This section asks what thickness of a film with (110) faces brings the electron affinity of InN (zinc blende) to 4.726 eV. A tolerance of 0.010 eV applies, and the calculations use r2SCAN in VASP. No settings other than 5.3, 7.1, 8.8 and 10.6 Å can be run.

At 7.1 Å, the first calculation gives 4.611 eV. The result lies below the target. A single run gives no direction, so the next run is at 10.6 Å. This yields 4.771 eV. The target is enclosed by the runs at 7.1 Å and 10.6 Å. The setting 8.8 Å lies between these and is tried next. It yields 4.721 eV. This lies within the tolerance of the target, and the search ends.

For reference, the runs are listed below. The order follows the sequence of the calculations.

\begin{tabular}{lr}
\hline
thickness (Å) & electron affinity (eV) \\
\hline
7.1 & 4.611 \\
10.6 & 4.771 \\
8.8 & 4.721 \\
\hline
\end{tabular}